Matching a wanted density among crystals of space group P2_1/c that contain selenium

Among 9 crystals of space group P2_1/c that contain selenium, we look for one whose density is 10.548 g/cm³, give or take 0.200 g/cm³, using PET-MAD-S 1.6 in UPET 0.3.1 to calculate one candidate after another.

The following table lists the known mean atomic mass of each candidate.

| candidate | mean atomic mass (u) |
|---|---|
| ZrHfSe4 | 97.60 |
| SrPSe3 | 71.10 |
| CoAuSe4 | 95.30 |
| HfSe2 | 112.14 |
| IrSnSe | 129.97 |
| SnPSe3 | 77.32 |
| TaSeN | 91.31 |
| La2Se2O | 90.35 |
| ZrSe2 | 83.06 |

A pattern from earlier results for crystals of space group P2_1/c that contain selenium helps here: those whose mean atomic mass is higher mostly have a density that is higher.

For CoAuSe4, the first candidate, the result is 8.102 g/cm³. The value falls short, which calls for a higher mean atomic mass. Next comes IrSnSe, with 129.97 u, and it yields 10.607 g/cm³. This is the crystal the search was looking for, found after two runs.